At what biaxial strain in the (001) plane is the density of NbWMoSi6 (Fmm2) equal to 7.584 g/cm³, within 0.030 g/cm³? We settle this with PBEsol calculations in VASP. Only the settings -2.4, -1.2, 0, +1.2 and +2.4 % can actually be computed here.

Starting at +2.4 %, we obtain 7.014 g/cm³. The current value is too low. From physics, stretching a crystal usually lowers its density, so the search moves on to 0 %. The result is 7.295 g/cm³. From a linear estimate, the target should lie near −2.5 %. The closest setting available is −2.4 %, giving 7.601 g/cm³. This is within tolerance: 7.601 g/cm³ at −2.4 %, found in three runs.